Calculations with VASP at the PBEsol level were carried out candidate by candidate to find which of 10 germanium-doped crystals has a maximum gap near the Fermi level of 1.2 eV within 0.1 eV. Table entries below give the distance to the site's neighbours of each candidate as known from earlier calculations.

```
candidate  crystal structure                                                                defect  mean distance to neighbours (Å)
AlAs                wurtzite                                            Ge-doped, cell of 36 atoms                            2.517
Na2CdSiO4             C222_1                                            Ge-doped, cell of 32 atoms                            1.768
NbFeSb          half-Heusler                                            Ge-doped, cell of 24 atoms                            2.509
Al4C3                   R-3m                                            Ge-doped, cell of 28 atoms                            1.997
Hf2SiSnO8              I-4m2                                            Ge-doped, cell of 48 atoms                            1.739
Al2AsP                   R3m  Ge-doped, +4.5% biaxial strain in the (0001) plane, cell of 28 atoms                            2.533
Ga4SbAs2P                I-4                                            Ge-doped, cell of 32 atoms                            2.426
ScAl2InN4                R3m                                            Ge-doped, cell of 32 atoms                            2.187
AlGa2AsP2               P3m1                                            Ge-doped, cell of 24 atoms                            2.432
Ni2SiO4               spinel                                            Ge-doped, cell of 28 atoms                            1.790
```

For germanium-doped crystals, earlier results indicate that the maximum gap near the Fermi level is mostly smaller where the distance to the site's neighbours is larger. We use this to guide the choice.

Calculated first, Ge-doped Ga4SbAs2P has a maximum gap near the Fermi level of 0.4 eV.

Being too low, this led us to a candidate with a smaller distance to the site's neighbours, namely Ge-doped ScAl2InN4 (2.187 Å), for which the calculation gives 0.8 eV.

On a linear estimate from the two most recent results, the target corresponds to a distance to the site's neighbours near 1.948 Å. The closest remaining candidate is Ge-doped Al4C3, at 1.997 Å. Its result is 1.2 eV.

This matches the target of 1.2 eV within the tolerance, so this crystal is the one in question.